Out of 14 crystals of three elements, we wanted the one whose formation energy is −1.47 eV/atom, give or take 0.10 eV/atom. Each candidate was calculated in turn with PBE, using the unnamed plane-wave code.

Here is the volume per atom of each candidate, taken from earlier calculations:

| candidate | structure | volume per atom (Å³) |
|---|---|---|
| Mg3Cd3As4 | P-43m | 25.23 |
| ZnGeO3 | Cm | 11.43 |
| CdHg3Te4 | P-43m | 36.67 |
| Sr3BiP | P-6m2 | 43.44 |
| Zr5C2N3 | R-3m | 12.52 |
| MgZn2O3 | Cmc2_1 | 12.28 |
| V2Au4O7 | P-3m1 | 14.39 |
| MgIn2S4 | spinel | 23.07 |
| LiYTa | P6_3/mmc | 21.14 |
| Cu2As2O7 | C2 | 13.27 |
| Zr3HfS8 | I-42m | 20.94 |
| Ag4BrCl3 | Pm-3m | 22.84 |
| GdVO4 | I4_1/amd | 14.06 |
| ScTaO4 | P-4m2 | 10.80 |

Earlier results for crystals of three elements show that those with a larger volume per atom mostly have a higher formation energy. That gives a sensible way to choose which candidate to try. The first candidate is Sr3BiP, and its formation energy comes out at −0.77 eV/atom. The value is too high. Going to a smaller volume per atom leads to CdHg3Te4 at 36.67 Å³, which gives −0.24 eV/atom. Against expectation, the result for CdHg3Te4 is further from the target. The volume per atom is evidently not the whole story, so the search continues. Since the result was too high, I moved to a crystal with a smaller volume per atom, Mg3Cd3As4 (25.23 Å³), and got −0.22 eV/atom. This time the rule of thumb failed: Mg3Cd3As4 ended up further from the target. Clearly there is more to it than the volume per atom, but the search continues. To lower the result, Zr5C2N3 is tried, with a smaller volume per atom of 12.52 Å³. It gives −1.45 eV/atom. That is close enough to −1.47 eV/atom, so the search stops with this crystal.